For InAs (zinc blende), the aim is a volume per atom of 28.281 Å³, within 0.100 Å³. The share of As replaced by P is varied, and each setting is calculated with PBEsol in VASP. The accessible settings are limited to 0, 25, 50, 75 and 100 %.

Starting at 25 %, the calculation returns 27.535 Å³. The result lies below the target. A single run gives no direction, so the next run is at 75 %. This yields 26.069 Å³. The value went in the wrong direction. The next run, at 0 %, lies on the other side and gives 28.269 Å³. The target of 28.281 Å³ is thus met within the tolerance. The search ends after three runs.